This search addresses the share of Ti replaced by Ge at which TiO2 (P6_222) attains a lattice parameter c of 5.98 Å (tolerance 0.02 Å), using GPAW at the PBE level. The accessible settings were limited to 0, 33.3, 66.7 and 100 %, and no intermediate values were considered.

At 66.7 %, a value of 6.11 Å is obtained. This exceeds the target, and with only one run available the direction of change is unknown. A run at 0 % gives 6.33 Å. As the value moved away from the target, the search is turned around, and the next run at 100 % yields 5.98 Å. This result is within the tolerance, so the search was concluded.

The following table gives all runs described above, in the sequence in which they were carried out.

| share replaced (%) | c (Å) |
|---|---|
| 66.7 | 6.11 |
| 0 | 6.33 |
| 100 | 5.98 |